At what share of Te replaced by S does the lattice parameter a of WMoTe4 (single layer) reach 3.2494 Å, within 0.0200 Å? To be settled by Stillinger-Weber calculations in LAMMPS 22 Jul 2025. Calculations are limited to the settings 0, 25, 50, 75 and 100 %.

Began at 50 % and got 3.3577 Å. The value is too high, but a single run gives no direction. Tried 100 % next and got 3.1235 Å.

From a linear estimate the target lies at about 73 %. The run at 75 %, as near as is available, gives 3.2407 Å. This is close enough to 3.2494 Å, so the search ends here, after three runs.